The task is to find the biaxial strain in the (0001) plane that brings the minimum direct gap of ZnS (wurtzite) to 2.135 eV, within 0.009 eV, with PBEsol calculations in Quantum ESPRESSO. Runs could be performed at 0, +0.75, +1.5 and +2.25 % and at no other settings.

A first calculation at 0 % gives 2.163 eV. The first run, at the extreme end of the available settings, gives a value above the target, so only the settings on one side remain. The next is +0.75 %, which gives 2.152 eV. By a linear estimate from the last two runs, the target lies at about +1.91 %. The nearest setting, +2.25 %, yields 2.032 eV. Since the target falls between the results at +0.75 % and +2.25 %, the next run is at +1.5 %, which gives 2.106 eV. The search ends without a match. The settings +0.75 % and +1.5 % are neighbours whose results bracket the target of 2.135 eV, though both miss the tolerance. The closest result is that of +0.75 %, at 2.152 eV, and a linear estimate puts the target at about +1.03 %.